## Which of the crystals of space group P-4m2 has the wanted band gap

The question is which of these 13 crystals of space group P-4m2 has a band gap of 0.40 eV, within 0.06 eV. The band gap is calculated with RPBE in VASP, one candidate at a time.

The mean nearest-neighbour distance of each candidate is already known from earlier calculations:

| candidate | mean nearest-neighbour distance (Å) |
|---|---|
| Fe2Co3Pd3 | 2.608 |
| ScZnTlC2 | 2.334 |
| B2PN | 1.751 |
| CdCuS2 | 2.393 |
| Al2GaInSb4 | 2.748 |
| GaAlAs2 | 2.504 |
| Fe2Co3Pt3 | 2.629 |
| ZrHfO4 | 2.073 |
| ScZnAlC2 | 2.242 |
| SiC3 | 1.706 |
| In2PN | 2.349 |
| In2AsP | 2.643 |
| AlInAs2 | 2.564 |

Among crystals of space group P-4m2, a larger mean nearest-neighbour distance has mostly gone with a smaller band gap in earlier results, so the next candidate is chosen accordingly.

1. For B2PN, the first candidate, the result is 0.52 eV.
2. Too high. The next candidate is ZrHfO4, whose mean nearest-neighbour distance is larger at 2.073 Å, and it gives 4.28 eV.
3. This run on ZrHfO4 did not follow the expected trend, so the mean nearest-neighbour distance is not the only thing that counts. The search continues. To bring the value down, the next candidate has a larger mean nearest-neighbour distance: Al2GaInSb4 (2.748 Å). The result is 0.20 eV.
4. A straight line through the last two results puts the target at a mean nearest-neighbour distance of about 2.715 Å. Of the remaining candidates, In2AsP comes closest with 2.643 Å, and it gives 0.00 eV.
5. The value for In2AsP went away from the target despite its mean nearest-neighbour distance, so that property alone does not settle it. The search goes on from here. To bring the value up, the next candidate has a smaller mean nearest-neighbour distance: GaAlAs2 (2.504 Å). The result is 0.80 eV.
6. The straight line through the two most recent results crosses the target at a mean nearest-neighbour distance of about 2.574 Å. AlInAs2, at 2.564 Å, is the closest candidate left and gives 0.43 eV.

That result is within the tolerance of the target, so this is the crystal the search was after.